We looked for the share of Si replaced by Sn that brings the volume per atom of SiC (zinc blende) to 11.6 Å³ (tolerance 0.3 Å³), calculating with PET-OMAD-S in UPET. Only 0, 25, 50, 75 and 100 % can be used as settings for the runs.

Starting at 50 %, we obtain 12.9 Å³. Too high, but a single run gives no direction, so we added a run at 0 %. It gives 10.3 Å³.

A straight line through the last two runs reaches the target at about 25 %. The nearest available setting is 25 %, which gives 11.6 Å³. This is close enough to 11.6 Å³, and the search ends after three runs.

All runs are collected in the following table, in the order in which they were performed.

```
share replaced (%)  volume per atom (Å³)
50                                  12.9
0                                   10.3
25                                  11.6
```